# Searching crystals of space group R-3m that contain nitrogen for a target effective electron mass

Calculations with PBEsol in VASP, performed for one candidate at a time, were used to find which of 13 crystals of space group R-3m that contain nitrogen has an effective electron mass of 0.344 mₑ, within 0.020 mₑ. For each candidate, the table below lists the band gap from earlier calculations.

```
candidate  band gap (eV)
Sr2BBrN2             2.4
Sc2GaInN4            1.6
Hf5SiN8              1.0
YAl4N5               0.3
Li4BrN               1.7
YIn4N5               0.5
YGa4N5               0.6
Sr2BIN2              2.4
MgZn3C4N8            1.9
Y2Al3N5              0.5
ZrSi5N8              1.5
ZnCN2                2.0
KN3                  4.3
```

The choice of the next candidate was based on earlier results for crystals of space group R-3m that contain nitrogen, in which a larger band gap mostly accompanies a larger effective electron mass.

For Li4BrN, the first candidate, the calculated effective electron mass is 0.393 mₑ. With the value above the target, we turned to ZrSi5N8, whose band gap is smaller at 1.5 eV, giving 0.471 mₑ. The result for ZrSi5N8 moved away from the target, contrary to the rule of thumb, so the band gap is evidently not the only factor. The search continues. Being too high, the value calls for a smaller band gap. For Hf5SiN8, with 1.0 eV, the result is 0.332 mₑ. With this result within the tolerance, the crystal meets the target of 0.344 mₑ, and no further candidates were examined.